## Identifying a crystal with a specified formation energy among crystals that contain vanadium

This section searches 12 crystals that contain vanadium for a formation energy of -1.67 eV/atom, with a tolerance of 0.07 eV/atom. The formation energy of each candidate is computed in turn with Quantum ESPRESSO 7.5 at the PBEsol level. For each candidate, the mean nearest-neighbour distance is already known from earlier calculations and is shown in the table.

```
candidate      structure  mean nearest-neighbour distance (Å)
VCu3S4             P-43m                               2.2268
V2MnRu            P4/mmm                               2.4878
TaVC                P3m1                               2.0766
NbVGa2Pb4O12      I4/mmm                               2.0656
VNi3              I4/mmm                               2.4606
NbVAg2O6           Fm-3m                               2.0478
HfV2Co2           I4/mmm                               2.3954
NbVRu2O8              Pm                               1.9163
VZn2AsO7            C2/m                               1.7807
NbVO5                 Pm                               1.8050
V3Pd          Cu3Au type                               2.6716
Hf2VC3            I4/mmm                               2.1489
```

The choice was guided by earlier results for crystals that contain vanadium, in which a larger mean nearest-neighbour distance mostly comes with a higher formation energy. The first calculation is for VNi3 and gives -0.26 eV/atom. The value exceeds the target. Next is NbVAg2O6, whose mean nearest-neighbour distance is smaller, at 2.0478 Å. The result is -1.69 eV/atom. This is the crystal being searched for, and the search ends after two runs.